### Selecting from crystals of 5 elements by effective hole mass

Among 10 crystals of 5 elements, we look for an effective hole mass of 4.27 mₑ, to within 0.10 mₑ, running GLLB-SC in GPAW 26.7.0 for one candidate after another. Before the calculations, each structure was relaxed with PBE.

Listed below is the minimum direct gap for each candidate, taken from earlier calculations.

| candidate | structure | minimum direct gap (eV) |
|---|---|---|
| NaLiTaNbO6 | R3 | 5.64 |
| Mg3Zn3TeSe3S2 | P31m | 2.86 |
| NaZrTiBiO6 | Cm | 4.97 |
| KPbCO3F | P-6m2 | 6.35 |
| HfSiGe2N4O2 | P1 | 4.85 |
| Zn3Cd3TeSe3S2 | P31m | 1.74 |
| TiSi2GeN4O2 | P1 | 4.58 |
| Zn3Pb3TeSe3S2 | P31m | 2.15 |
| Li2CuTeS3I | Cm | 2.26 |
| Mg2Cd2P2BrCl | C2 | 3.57 |

For crystals of 5 elements, a larger minimum direct gap has mostly gone with a larger effective hole mass in earlier results. The choice is guided by that.

The first candidate is Zn3Pb3TeSe3S2, and its effective hole mass comes out as 0.72 mₑ.

With the value too low, NaLiTaNbO6 is tried next for its larger minimum direct gap of 5.64 eV. Result: 4.33 mₑ.

This crystal is the one sought, matching 4.27 mₑ. The search ends after two runs.